**Selecting from crystals of four elements by minimum direct gap**

The aim is to find, among 15 crystals of four elements, a crystal whose minimum direct gap is within 0.10 eV of 0.40 eV. Each candidate is calculated in turn with PBEsol in VASP. From earlier calculations, the candidates have the following volumes per atom.

| candidate | structure | volume per atom (Å³) |
|---|---|---|
| Cs2AgBiBr6 | Fm-3m | 35.007 |
| CsRbAu2O4 | Amm2 | 22.996 |
| SnPb2Te2Se | Cm | 30.940 |
| YSc2AlO6 | Cm | 11.950 |
| MgZnCd4S6 | P3m1 | 23.476 |
| ZrAl2PbO6 | P4/mmm | 10.137 |
| Cs6ZnSnSe6 | Cm | 39.542 |
| YAlGa2N4 | I-4 | 12.534 |
| Zr2HfPb3O9 | P3m1 | 14.383 |
| Mg2Cd4SeS5 | P3m1 | 24.587 |
| Cd5HgSe3S3 | P3m1 | 26.597 |
| Ge4SnTe4Se | R3m | 26.224 |
| LaYNb2O8 | P2 | 12.754 |
| Zr2HfSiO8 | I-42m | 10.532 |
| Al2Ga3InAs6 | Cm | 23.638 |

Among crystals of four elements, a larger volume per atom has mostly gone with a smaller minimum direct gap in earlier results. The choice is guided by this.

We start with MgZnCd4S6, whose minimum direct gap comes out as 1.34 eV.

Too high. The next candidate has a larger volume per atom: SnPb2Te2Se, at 30.940 Å³, gives 0.16 eV.

A straight line through the last two points gives a volume per atom of about 29.422 Å³. We take Cd5HgSe3S3, whose volume per atom of 26.597 Å³ is nearest among those left, and obtain 0.29 eV.

Too low. The next candidate has a smaller volume per atom: Ge4SnTe4Se, at 26.224 Å³, gives 0.42 eV.

This crystal matches the target of 0.40 eV within tolerance and is the one sought, found after four runs.